### Screening crystals that contain sodium for a target minimum direct gap

For 12 crystals that contain sodium, the minimum direct gap is calculated with LAK in VASP, candidate by candidate, until one reaches 1.73 eV within 0.10 eV. The crystal structures were relaxed beforehand with a different method, r2SCAN.

For all candidates, the mean atomic mass is known beforehand:

| candidate | mean atomic mass (u) |
|---|---|
| NaTi2BiO6 (Fm-3m) | 42.37 |
| NaCoO2 (R-3m) | 28.48 |
| NaLaZr2O6 (Pmma) | 44.03 |
| Na2S (antifluorite) | 26.01 |
| NaLaZr2O6 (P4/mmm) | 44.03 |
| NaNbO3 (P4/mbm) | 32.78 |
| NaBiTe2 (I4_1/amd) | 121.79 |
| NaHSO4 (P2_1/c) | 17.15 |
| NaCNO (R3m) | 16.25 |
| NaAuC2N2 (R-3) | 45.33 |
| NaAs3H2O9 (P-1) | 26.25 |
| NaBiO3 (C2/m) | 55.99 |

Among crystals that contain sodium, a higher mean atomic mass mostly goes with a smaller minimum direct gap, according to earlier results. This guides the choice of candidates.

1. The first run, for Na2S, yields a minimum direct gap of 3.31 eV.
2. Since the value is above the target, a crystal with a higher mean atomic mass is chosen next. This is NaBiO3, at 55.99 u, and it gives 1.66 eV.

The value meets the target 1.73 eV within the tolerance, so this crystal is the result of the search.